ZnS (wurtzite): isotropic strain needed for a given pressure

Target: pressure of 1.4 GPa for ZnS (wurtzite), within 0.4 GPa. Setting to vary: isotropic strain. Calculations with LDA in the unnamed code. We can compute at -3, -2.4, -1.8, -1.2 and -0.6 % and at no other settings.

First calculation at -1.2 % gives 3.4 GPa. The result is too high. From physics, compressing the lattice raises the pressure. So the search goes to -0.6 %. It gives 1.6 GPa. Result at -0.6 % is 1.6 GPa. That meets 1.4 GPa. Stopping here.